The aim is to find the biaxial strain in the (001) plane at which SrEuAl8 (Cmmm) has a volume per atom of 20.736 Å³, to within 0.050 Å³. Each run uses PET-OMat-S in UPET 0.3.1. Runs can be performed at -4.5, -3, -1.5 and 0 % and at no other settings.

Run one is made at 0 % and gives 21.814 Å³. So far the result is too high. It is known that stretching a crystal usually gives it more volume. The search therefore moves to -1.5 %, which gives 21.408 Å³. The last two runs, joined by a straight line, meet the target near -4.0 %. Of the available settings, -4.5 % is closest. It gives 20.743 Å³. This is within the tolerance, and the search ends.